### Locating a crystal with a specified minimum direct gap among crystals of space group R3m

To find a crystal among 13 crystals of space group R3m with a minimum direct gap of 2.98 eV, within 0.10 eV, the candidates were calculated one by one with PBEsol, using PySCF. Before these calculations, the structures had been relaxed using PBE.

Each candidate's mean atomic mass was available in advance and is shown in the table below.

| candidate | mean atomic mass (u) |
|---|---|
| BaTiO3 | 47 |
| Zn2SeS | 60 |
| RbTaO3 | 63 |
| Cd2SeS | 84 |
| Pb2SeS | 131 |
| HfTiPb2O6 | 74 |
| AlBSbAs | 59 |
| KBrO3 | 33 |
| CdZnS2 | 60 |
| CsNbO3 | 55 |
| AlInP2 | 51 |
| Al2SbAs | 63 |
| KNbO3 | 36 |

Earlier results for crystals of space group R3m showed that those with a higher mean atomic mass mostly had a smaller minimum direct gap, and this guided the choice of candidates.

1. Starting with Cd2SeS, the minimum direct gap was found to be 0.45 eV.
2. Since the result was too low, the next candidate was chosen with a lower mean atomic mass. This was KBrO3 (33 u), which gave 3.73 eV.
3. A straight line through the last two results placed the target at a mean atomic mass of about 45 u. Of the remaining candidates, BaTiO3 came nearest, with 47 u, and gave 3.01 eV.

This crystal therefore matched the target of 2.98 eV, and the search was complete after three runs.